How to tune the strain normal to the plane of NbN (NiAs type) through the biaxial strain in the (0001) plane

Here we search for the biaxial strain in the (0001) plane that gives NbN (NiAs type) a strain normal to the plane of -0.247 %, to within 0.050 %. The calculations are done with r2SCAN, using VASP. We cannot choose any setting we like here. The only ones we can run are -1, -0.5, +0.5 and +1 %.

We begin at -0.5 %. This first run gives 0.251 %. Let us use what we know from physics. The current value is too high, and a crystal that is stretched in a plane usually gets thinner across it. That points us toward +0.5 %, and the calculation gives -0.248 %. That result lies within the tolerance, and we can stop here. The search took two runs.